Matching a target net spin moment per atom within a set of sheets that contain vanadium

Among 8 sheets that contain vanadium, one with a net spin moment per atom of 0.228 μB ± 0.008 μB is sought. Each candidate is calculated in turn, using r2SCAN+rVV10 in VASP. All crystal structures come from a prior relaxation with PBE+D3(BJ).

Density of states near the Fermi level from earlier calculations, by candidate:

| candidate | form | DOS within 0.2 eV of the Fermi level (states/eV per atom) |
|---|---|---|
| VTe2 | 3 layers | 0.58 |
| VPBr | 4 layers | 0.53 |
| VSn2S6 | single layer | 0.11 |
| HfVSe4 | single layer | 0.29 |
| V2CO2 | 3 layers | 0.50 |
| VSnSe4 | 2 layers | 0.46 |
| VSnSeS3 | single layer | 0.42 |
| HfVS4 | single layer | 0.33 |

Among sheets that contain vanadium, a higher density of states near the Fermi level mostly goes with a larger net spin moment per atom, according to earlier results. The search uses this.

First candidate: VSnSeS3. Its net spin moment per atom is 0.170 μB. Below target. VPBr, whose density of states near the Fermi level is higher at 0.53 states/eV per atom, gives 0.233 μB. This is the crystal that was sought. The search ends.